Exercise: at which share of N replaced by As does the volume per atom of InN (zinc blende) reach 15.12 Å³, within 0.60 Å³? We answer this with calculations using PBEsol in GPAW 26.7.0. Only the following settings can be computed: 0, 25, 50, 75 and 100 %.

First, a run at 100 %. This gives 28.13 Å³. The first run used a setting at one end of the range, and its value is too high. Only settings on one side remain. The next run uses 75 %. It gives 24.38 Å³. Draw a straight line through the last two results. It meets the target near 13 %. We run at 25 %, the closest setting. The result is 18.11 Å³. By a linear estimate, the target is reached at about 1 %. We take 0 %, the nearest setting. The run gives 15.43 Å³. The target of 15.12 Å³ is reached within the tolerance. The search ends after four runs.

The next table sums up every run described above. The order is the order of the runs.

| share replaced (%) | volume per atom (Å³) |
|---|---|
| 100 | 28.13 |
| 75 | 24.38 |
| 25 | 18.11 |
| 0 | 15.43 |